We search for the share of Sc replaced by In that brings the lattice parameter a of ScN (rock salt) to 4.7201 Å, allowing 0.0100 Å, using PET-OMat-S in UPET 0.3.1. The available runs cover 0, 33.3, 66.7 and 100 % and no other settings.

We start at 0 % and obtain 4.5181 Å.

Run one was made at the edge of the available settings. Its value was too low, which leaves settings on one side only. Setting 33.3 % comes next and gives 4.5824 Å.

Since the last step fell short, we go on to 66.7 %, which returns 4.6497 Å.

Going further in the same direction, the run at 100 % gives 4.7141 Å.

With this, the target is met and the search is complete.